### Finding the right minimum optical phonon frequency among crystals that contain antimony

To find which of 13 crystals that contain antimony has a minimum optical phonon frequency of 25.18 cm⁻¹ within 2.00 cm⁻¹, we run PET-MAD-S 1.6 calculations in UPET, one candidate at a time.

From earlier calculations, we have the following values of bulk modulus for the candidates.

```
candidate           bulk modulus (GPa)
NaPdPtSb (P3m1)                     80
K2Ge2SbP (P3m1)                     33
Al2GaInSb4 (Cm)                     47
In2CuSbS2 (I-4m2)                   57
InB3Sb4 (Pm)                        74
Al5In3Sb8 (P3m1)                    48
Ga5Sb2As2P (Imm2)                   59
Al2GaSb2P (Cm)                      59
TaNb5Sb6 (Cm)                      114
Al2GaInSb4 (P-4m2)                  48
GaIn2Sb2As (Pm)                     48
K4CdSb2 (R-3m)                      13
Al3GaInSb5 (Imm2)                   49
```

Looking at earlier results for crystals that contain antimony, a higher bulk modulus usually comes with a higher minimum optical phonon frequency. The search makes use of this.

Starting with Al2GaInSb4 (Cm), the calculation gives 39.27 cm⁻¹.

Since the result is above the target, the next candidate should have a lower bulk modulus. We pick K2Ge2SbP (33 GPa), which gives 43.39 cm⁻¹.

The outcome for K2Ge2SbP runs against the rule of thumb, so the bulk modulus cannot be all that matters. We proceed with the remaining candidates. Since the result is above the target, the next candidate should have a lower bulk modulus. We pick K4CdSb2 (13 GPa), which gives 24.98 cm⁻¹.

So this crystal is the one sought, found in three runs.